The task is to find which of 9 crystals of space group R3 that contain nitrogen has an elastic constant C12 of 143 GPa, to within 2 GPa. The elastic constant C12 is calculated for one candidate at a time with SevenNet-l3i5 in SevenNet 0.13.0.

Previous calculations provide the formation energy for each candidate, as follows.

```
candidate,formation energy (eV/atom)
ScIn5N6,-0.222
Sc2AlN3,-1.572
ScAl5N6,-1.463
Al5GaN6,-1.296
Hf3Si3N8,-1.201
Si3Pb3N8,0.233
GaIn5N6,-0.030
Si3Ge3N8,-0.518
Zr3Si3N8,-1.111
```

In crystals of space group R3 that contain nitrogen, earlier calculations show the elastic constant C12 tending to be lower when the formation energy is higher. Candidates are chosen with this in mind.

First candidate: Zr3Si3N8, giving an elastic constant C12 of 103 GPa.

Next comes Sc2AlN3, chosen for its lower formation energy of -1.572 eV/atom because the last result was too low, and it yields 163 GPa.

From the last two results, a linear estimate puts the target at a formation energy of roughly -1.418 eV/atom. Among those left, ScAl5N6 is nearest with -1.463 eV/atom. It yielded 142 GPa.

That identifies the crystal sought. The search is complete after three runs.